The question is which of 11 crystals of space group Pm has a band gap of 1.7 eV, within 0.1 eV. The band gap is calculated with PBE+rVV10L in VASP 6.6.1, for one candidate at a time. All structures had first been relaxed with PBE+D3(BJ).

For each candidate, the known mean atomic mass is listed below.

| candidate | mean atomic mass (u) |
|---|---|
| ReWSe4 | 114.3 |
| ZnSnO2 | 54.0 |
| CdSnO2 | 65.8 |
| Mo4Te3Se2S3 | 85.1 |
| ZnSnF6 | 37.3 |
| In3SbTe3Se3 | 108.6 |
| ReWS4 | 83.0 |
| Mo4Te5S3 | 93.2 |
| MgSnO2 | 43.8 |
| ReWTe4 | 146.7 |
| WSeS | 98.3 |

Among crystals of space group Pm, the mean atomic mass and the band gap mostly move in opposite directions. So a higher mean atomic mass points to a smaller band gap. This guides the next choice.

The first calculation is for Mo4Te5S3. Its band gap is 0.5 eV.

This is too low. So the next candidate should have a lower mean atomic mass. It is ZnSnF6, with a mean atomic mass of 37.3 u. It gives 1.7 eV.

This crystal is the one sought. The search took two runs.